The question here is at which biaxial strain in the (0001) plane the volume per atom of Ga2In2Se3S (P3m1) reaches 27.46 Å³, within 0.08 Å³, and we answer it with MACE-MPA-0+D3(BJ) calculations in MACE. Keep in mind, though, that runs are possible at -2, -1, 0, +1 and +2 % and nowhere in between.

Beginning at +1 %, the result is 27.10 Å³. The value so far is too low, and since stretching a crystal usually gives it more volume, the next setting to try is +2 %, which gives 27.50 Å³. This lands close enough to 27.46 Å³, so we are done after two runs.